Here are 8 crystals that contain tungsten. We want one whose band gap comes to 0.272 eV, within 0.020 eV. Candidates are calculated one after another with r2SCAN in VASP. Each candidate's mean nearest-neighbour distance is already known from past calculations. The table gathers them in one place.

```
candidate  structure  mean nearest-neighbour distance (Å)
Ta3WN2          Imm2                               2.1585
Sr2MnWO6       Fm-3m                               2.1245
Sr2CoWO6        I4/m                               2.0735
TiTa2W3         P2/m                               2.7560
Sr2NiWO6       Fm-3m                               2.1045
W2SiGeO8        Imm2                               1.8377
RuWC             R3m                               2.1174
NbWMoC3         P3m1                               2.1823
```

Past calculations on crystals that contain tungsten point to a trend. A larger mean nearest-neighbour distance mostly comes with a smaller band gap. This guides the choice of candidates. We start with RuWC. The calculation gives 0.000 eV. This is below the target. A candidate with a smaller mean nearest-neighbour distance should help, and Sr2CoWO6 has one, at 2.0735 Å. Its result is 0.259 eV. That makes this crystal the answer. It took two runs to find it.